The question is which of 10 crystals that contain rhodium reaches a phonon-limited resistivity at 300 K of 24.81 μΩ cm, with a tolerance of 0.60 μΩ cm. Candidates are calculated individually with PBEsol in the unnamed plane-wave code.

For each candidate, the Drude plasma energy from earlier calculations is given below.

| candidate | Drude plasma energy (eV) |
|---|---|
| AgRhIr2 (P3m1) | 7.1 |
| TaAl3Rh2 (P4mm) | 2.8 |
| TaRhRu2 (P4/mmm) | 7.1 |
| PtRhRu2 (I4/mmm) | 8.9 |
| Pt2Rh (I4/mmm) | 8.3 |
| NbNi2Rh (P4/mmm) | 2.9 |
| RhRu5 (R32) | 7.2 |
| ScRh3B (Pm-3m) | 3.8 |
| NbPtRh2 (P4/mmm) | 4.9 |
| HfRh3 (Cu3Au type) | 6.1 |

The candidates are crystals that contain rhodium. For such crystals that contain rhodium, earlier results link a higher Drude plasma energy with a lower phonon-limited resistivity at 300 K in most cases. The choice relies on this link.

The first candidate is TaAl3Rh2, with a phonon-limited resistivity at 300 K of 56.17 μΩ cm. To bring the value down, RhRu5 is calculated next, with a higher Drude plasma energy of 7.2 eV. It yields 8.87 μΩ cm. On a linear estimate, the target corresponds to a Drude plasma energy of about 5.7 eV. Among the candidates not yet tried, HfRh3 is closest with 6.1 eV. Its result is 11.51 μΩ cm. Below target. Next is ScRh3B, chosen for its lower Drude plasma energy (3.8 eV), with the result 24.67 μΩ cm. The result matches the target of 24.81 μΩ cm within the tolerance, so this crystal is the one sought.